At which strain along [100] under uniaxial stress does the volume per atom of Sr2SnS4 (Ama2) come to 26.10 Å³, within 0.02 Å³? This is determined from PET-OMAD-S calculations carried out in UPET. Only the settings -2, -1, 0, +1 and +2 % are accessible to the calculations.

The first run, at 0 %, gives 26.18 Å³.

The current value is too high. It is known that stretching a crystal usually gives it more volume. The search therefore moves to -2 %, which yields 26.05 Å³.

From a linear estimate based on the last two runs, the target lies at about -1.2 %. The next run is therefore made at -1 %, the nearest available setting, and gives 26.11 Å³.

This run satisfies the target of 26.10 Å³: -1 % gives 26.11 Å³. The search required three runs.